The question is which of 8 crystals of space group C2/m that contain oxygen has a minimum direct gap of 0.71 eV, to within 0.01 eV. The minimum direct gap is calculated for one candidate at a time with PBE+D3(BJ) in VASP. Before these calculations, all structures were relaxed with PBE. Each candidate's mean atomic mass is already on hand and is given in the table below.

```
candidate  mean atomic mass (u)
KCu7O4                     45.7
InCu7O4                    52.0
ZnSnO3                     46.4
Cu7AuO4                    58.8
Cu7AgO4                    51.4
Cd3HgO4                    75.2
AlInO3                     38.0
NaCu7O4                    44.3
```

Among crystals of space group C2/m that contain oxygen, a higher mean atomic mass has mostly gone with a smaller minimum direct gap in earlier results. The search uses this as a guide. We begin with KCu7O4. Its minimum direct gap is calculated as 0.78 eV. As the result is above the target, the next candidate should have a higher mean atomic mass. ZnSnO3, at 46.4 u, comes out at 0.71 eV. That is the one. Two runs in all.